The task: find among 15 crystals that contain selenium one whose band gap is 2.08 eV, within 0.09 eV. I worked through the candidates one at a time with HSE06 in VASP 6.6.1. I used crystal structures that had already been relaxed with PBEsol.

The mean atomic mass is already known for all candidates, as listed here:

\begin{tabular}{lrr}
\hline
candidate & structure & mean atomic mass (u) \\
\hline
Hg2SeS & Cm & 128.05 \\
Cd2Cu3AgSn2Se8 & C2 & 87.03 \\
MgMnTeSe & Pmm2 & 71.45 \\
MgGa2Te2Se2 & C2 & 82.41 \\
WMoSe6 & Amm2 & 94.20 \\
Zn2Cd2Te2SeS & Amm2 & 90.23 \\
ZnCdSe2 & Cm & 83.93 \\
Pb7Se3S4 & R3m & 129.68 \\
Sc2GeTe2Se2 & C2 & 82.24 \\
Sn6Te3SeS4 & P1 & 93.02 \\
Cd3SeS2 & P3m1 & 80.05 \\
Cd2SeS & Pmn2\_1 & 83.96 \\
AlGaAg2Te2Se2 & C2 & 90.70 \\
Cd3Hg3TeSe2S3 & P31m & 110.06 \\
Al2CuAgSe4 & I-4 & 67.66 \\
\hline
\end{tabular}

Earlier results offer a useful hint for crystals that contain selenium. Those with a higher mean atomic mass mostly have a smaller band gap, so I chose with that in mind.

1. The search opens with Sn6Te3SeS4, whose band gap turns out to be 0.00 eV.
2. That is too low, so next comes a crystal with a lower mean atomic mass: Al2CuAgSe4, with 67.66 u. It gives 2.19 eV.
3. A linear estimate points to a mean atomic mass of roughly 68.93 u. Among the remaining crystals, MgMnTeSe is closest at 71.45 u, and its result is 2.04 eV.

That meets the target of 2.08 eV, so this crystal is the one.